# Finding the share of O replaced by C at which PbO2 (rutile) reaches a given lattice parameter c

To find the share of O replaced by C that gives PbO2 (rutile) a lattice parameter c of 3.436 Å within 0.005 Å, I ran PBEsol calculations in the unnamed code. The setup allows runs at 0, 3.12, 6.25 and 12.5 % and at no other settings.

Starting at 12.5 % gives 3.451 Å. With the first run at the limit of the range giving a value that was too high, every remaining setting lies on one side of it. Next in line was 3.12 %, which gave 3.422 Å. Drawing a straight line through the last two results puts the target near 7.6 %. I ran the nearest setting, 6.25 %, and got 3.427 Å. No setting reaches the target of 3.436 Å within the tolerance. The target lies between the results for 6.25 % and 12.5 %, which are neighbouring settings, but neither result is close enough. The closest is 6.25 %, at 3.427 Å. A straight line between the two results reaches 3.436 Å at about 8.6 %.